Runs with r2SCAN in VASP 6.6.1 are used to find the biaxial strain in the (100) plane that brings the effective hole mass of YScGa4N6 (Cm) to 1.373 mₑ, within 0.010 mₑ. Calculations are available only at -1.6, 0, +0.8 and +1.6 %.

A first run at +0.8 % yields 1.340 mₑ. The result lies below the target, and one run cannot tell which way to move. Trying -1.6 % gives 2.221 mₑ. Since the results at -1.6 % and +0.8 % bracket the target, 0 % is tried next and gives 1.408 mₑ. Between 0 % and +0.8 % no further setting exists, although the target of 1.373 mₑ falls between their results. Neither is close enough. +0.8 % comes closest, at 1.340 mₑ, and a straight line through both results reaches the target at roughly +0.41 %.